Adjusting pressure to reach a target elastic constant C12 for WSi2 (I4/mmm)

Which pressure gives WSi2 (I4/mmm) an elastic constant C12 of 129 GPa, within 2 GPa? Each run is a PET-OMAD-S calculation in UPET. The available settings are 0, 2.5, 5 and 10 GPa, and no runs can be made at other values.

Initial setting 0 GPa gives 121 GPa. The first run used a setting at one end of the available range, and its value came out too low. Only settings on one side remain, so the next run uses 5 GPa. It gives 139 GPa. Drawing a straight line through the last two results gives about 2.2 GPa. 2.5 GPa is the nearest setting and yields 130 GPa. This meets the target within the tolerance, and no further runs are needed.